Using GPAW with PBEsol, we locate the biaxial strain in its plane at which Ge2Sn2Se5S3 (single layer) reaches a band gap of 0.481 eV to within 0.010 eV. The available settings are limited to -2.4, -1.2, 0, +1.2 and +2.4 %.

The search begins at 0 %, which gives 0.353 eV.

The value falls short of the target. To find the direction, we run a second calculation at +2.4 %, which gives 0.476 eV. The search therefore ends after two runs, since the result falls within the tolerance.